Tuning the mean nearest-neighbour distance of TaNbN2 (P-6m2) by thickness of a film with (11-20) faces

At which thickness of a film with (11-20) faces does the mean nearest-neighbour distance of TaNbN2 (P-6m2) reach 2.109 Å, within 0.002 Å? SevenNet-0 calculations in SevenNet 0.13.0 answer this. The available settings are 4.4, 5.9, 7.3 and 8.8 Å, and no others.

The first run, at 7.3 Å, gives 2.128 Å.

That is too high, and one run does not show which way to go, so a second run follows at 5.9 Å: 2.109 Å.

That meets the target 2.109 Å within the tolerance. Search complete after two runs.